### Selection of a crystal with a target density from crystals of space group P4/nmm

From a set of 9 crystals of space group P4/nmm, a crystal with a density of 13.35 g/cm³, allowing a deviation of 0.30 g/cm³, is to be found. Each candidate is calculated individually in GPAW at the r2SCAN level.

The following table gives the known mean atomic mass of every candidate.

| candidate | mean atomic mass (u) |
|---|---|
| MgAuP | 84 |
| TaCu | 122 |
| TiGa | 59 |
| ZrWN | 96 |
| TiAu | 122 |
| NaCuSe | 55 |
| KMnAs | 56 |
| MgAgP | 54 |
| MgCuP | 40 |

Candidates are selected using a trend found in earlier results for crystals of space group P4/nmm: those with a higher mean atomic mass mostly have a higher density.

1. The search starts with MgCuP, which gives 4.37 g/cm³.
2. A higher mean atomic mass is sought in the next candidate because the last result lies below the target. This leads to TaCu, with 122 u, which gives 13.44 g/cm³.

The target is thereby met within the tolerance, and this crystal is taken as the one looked for.